# Search over biaxial strain in the (001) plane for a target volume per atom in La4Y2O9 (C2/m)

At which biaxial strain in the (001) plane does the volume per atom of La4Y2O9 (C2/m) come to 14.678 Å³, within 0.020 Å³? The question was answered with PBEsol calculations carried out in VASP. Runs are available at -2.25, -1.5, -0.75 and 0 % and at no other settings, which means the setting in question can only be one of these.

The initial run is made at 0 % and gives 15.001 Å³. It is known that stretching a crystal usually gives it more volume. With the current value too high, this pointed the search toward -1.5 %, and the run there gave 14.676 Å³. The result is within the tolerance of the target, which concludes the search.